Finding the thickness of a film with (100) faces that gives Hf2TaSi2 (P4/mbm) the wanted density of states near the Fermi level

At what thickness of a film with (100) faces does the density of states near the Fermi level of Hf2TaSi2 (P4/mbm) come to 0.55 states/eV per atom, within 0.01 states/eV per atom? This is settled by calculations with the unnamed plane-wave code using r2SCAN. Calculations are available only at 6.8, 10.2, 13.6 and 16.9 Å, so the answer has to be drawn from these settings.

The first run, at 13.6 Å, gives 0.63 states/eV per atom. The result exceeds the target, but one run alone does not reveal which way to move, so a further calculation at 16.9 Å follows and gives 0.55 states/eV per atom. As this result falls within the tolerance around the target of 0.55 states/eV per atom, the search stopped at this point.